To identify the pressure giving a change in volume per atom of −5.220 % (tolerance 0.300 %) for HfTiS2O2 (Cmmm), we performed PBE calculations in CP2K 2026.2 at several settings. Runs are available at 4, 8, 12 and 16 GPa and at no other settings.

We began at 16 GPa, which yields −9.178 %. An undershoot at the very first run, which used the outermost setting, leaves a single direction open. Moving one step in that direction, to 8 GPa, gives −5.122 %. This lies within the tolerance, and the search ends here.